My aim was a crystal with a substitution energy of 0.444 eV, within 0.050 eV, chosen from 11 antimony-doped crystals that contain tin. I calculated each candidate's substitution energy in turn with PBEsol in the unnamed plane-wave code.

Here is the distance to the site's neighbours of each candidate, as found in earlier calculations.

<table>
<tr><th>candidate</th><th>crystal structure</th><th>defect</th><th>mean distance to neighbours (Å)</th></tr>
<tr><td>Zn3CdAg3Sn</td><td>Pmm2</td><td>Sb-doped, cell of 32 atoms</td><td>3.17</td></tr>
<tr><td>Si5Sn3</td><td>P1</td><td>Sb-doped, cell of 32 atoms</td><td>2.76</td></tr>
<tr><td>Sr3SnO</td><td>Pm-3m</td><td>Sb-doped, cell of 35 atoms</td><td>3.62</td></tr>
<tr><td>AuSn4</td><td>C2/c</td><td>Sb-doped, cell of 30 atoms</td><td>2.97</td></tr>
<tr><td>SnO2</td><td>Cmmm</td><td>Sb-doped, +1% biaxial strain in the (110) plane, cell of 24 atoms</td><td>2.05</td></tr>
<tr><td>Ti2Sn</td><td>P6_3/mmc</td><td>Sb-doped, cell of 36 atoms</td><td>2.90</td></tr>
<tr><td>Sn2PbSe2S</td><td>P3m1</td><td>Sb-doped, cell of 24 atoms</td><td>2.87</td></tr>
<tr><td>SiGeSn2</td><td>P3m1</td><td>Sb-doped, cell of 32 atoms</td><td>2.83</td></tr>
<tr><td>Si2GeSn</td><td>P-6m2</td><td>Sb-doped, cell of 32 atoms</td><td>2.62</td></tr>
<tr><td>SiGe6Sn</td><td>P3m1</td><td>Sb-doped, cell of 32 atoms</td><td>2.63</td></tr>
<tr><td>Si3Ge4Sn</td><td>P-43m</td><td>Sb-doped, cell of 32 atoms</td><td>2.62</td></tr>
</table>

Among antimony-doped crystals that contain tin, earlier results suggest that a larger distance to the site's neighbours mostly goes with a lower substitution energy. That gave me a way to choose.

I began with Sb-doped Ti2Sn and got -0.118 eV. The value is too low, so the next candidate has a smaller distance to the site's neighbours: Sb-doped Si2GeSn, at 2.62 Å, giving 0.428 eV. That meets the target of 0.444 eV, so this crystal is the one.